For TiCrCl6 (single layer), the share of Cl replaced by Br giving a lattice parameter a of 6.43 Å (within 0.01 Å) is determined by a series of PBEsol runs in Quantum ESPRESSO 7.5. No settings other than 0, 33.3, 50, 83.3 and 100 % were considered in the runs.

At 83.3 %, the first run yields 6.40 Å. The value is too low. Since one run does not show which way to go, a second run is made at 33.3 %, giving 6.21 Å.

The last step went the wrong way, so 100 %, on the other side, is tried next. It gives 6.43 Å. The target is thus met within the tolerance after three runs.